Finding the strain along [001] under uniaxial stress that gives LiZnFe2As2 (P4mm) a chosen maximum zone-centre phonon frequency without LO shift

This search looks for the strain along [001] under uniaxial stress that gives LiZnFe2As2 (P4mm) a maximum zone-centre phonon frequency without LO shift of 400.99 cm⁻¹, to within 2.00 cm⁻¹. Each run is a MACE-MPA-0 calculation in MACE 0.3.16. Calculations are available only at -1, 0, +1 and +2 %.

The search starts at 0 %. This gives 386.53 cm⁻¹.

The value is below the target. The direction is not yet known, so a second run follows at +1 %. The result is 374.56 cm⁻¹.

The last two runs define a straight line. It meets the target at about -1.2 %. The next run is at -1 %, the nearest setting. The result is 400.08 cm⁻¹.

The value is within the tolerance of the target, so the search stopped.